## A wanted mean nearest-neighbour distance for InSe (rock salt): finding the right share of In replaced by Al

A value of the share of In replaced by Al is looked for at which the mean nearest-neighbour distance of InSe (rock salt) lies within 0.0100 Å of 2.9359 Å. The calculations are done in the unnamed code with r2SCAN. The choice of settings is limited, since a run can be set up only at 0, 25, 50, 75 and 100 %.

First, the calculation is run at 75 %, giving 2.7857 Å. So far the value is too low. One run is not enough to show which way to go, so the calculation is repeated at 100 %, giving 2.7232 Å. A linear estimate from the last two runs puts the target at about 15 %. Since the nearest setting that can be used is 25 %, the next run is made there. It gives 2.8908 Å. From the last two runs, a straight line gives about 5 % for the target. The closest available setting, 0 %, is chosen, and 2.9346 Å is found. The result is close enough to the target, 2.9359 Å, and no further runs are needed. In total, four runs were made.